Task: find the share of Ge replaced by Sn at which the formation energy of Si7Ge3C2 (Cm) reaches 0.2810 eV/atom, within 0.0070 eV/atom. Calculations with PET-OMat-S in UPET 0.3.1 answer this. Runs are possible only at 0, 33.3, 66.7 and 100 %.

Starting at 66.7 % yields 0.3278 eV/atom.

The value exceeds the target. To find the direction, a second run is made at 0 %. Result: 0.2246 eV/atom.

The last two results, joined by a straight line, point to about 36 %. At 33.3 %, the closest setting, the value is 0.2829 eV/atom.

This lies within the tolerance. Done in three runs.